At which share of Rh replaced by Al does CuRhO2 (R-3m) attain a maximum zone-centre vibration frequency of 694.29 cm⁻¹, to within 3.00 cm⁻¹? This was determined from PBEsol calculations performed with VASP 6.6.1. Calculations are available only at the following settings: 0, 33.3, 66.7 and 100 %.

The first run, at 100 %, gives 753.70 cm⁻¹.

The first run used the extreme setting and returned a value that was too high. This left settings on a single side of it, of which 66.7 % was tried next. The result was 710.65 cm⁻¹.

The previous change moved the value toward the target without reaching it. Proceeding further, to 0 %, yields 688.06 cm⁻¹.

A linear estimate from the last two results places the target near 18 %. At the closest available setting, 33.3 %, we obtain 694.38 cm⁻¹.

The result is within the tolerance, so no further runs were required.

The calculations described above are listed in the following table in the order in which they were performed.

```
share replaced (%)  max. vibration at Γ (cm⁻¹)
100                                     753.70
66.7                                    710.65
0                                       688.06
33.3                                    694.38
```